For LaScO3 (Pnma), which strain along [100] under uniaxial stress gives a band gap of 4.47 eV, within 0.01 eV? I find out by running r2SCAN calculations in the unnamed code. You can choose among 0, +1.5, +3 and +4.5 %, since these are the settings at which runs can be done.

At +3 %, the first result is 4.41 eV.

The result falls short of the target, and a single run gives no direction. I therefore try +1.5 %, which yields 4.47 eV.

This meets the target of 4.47 eV within the tolerance, and the search stops.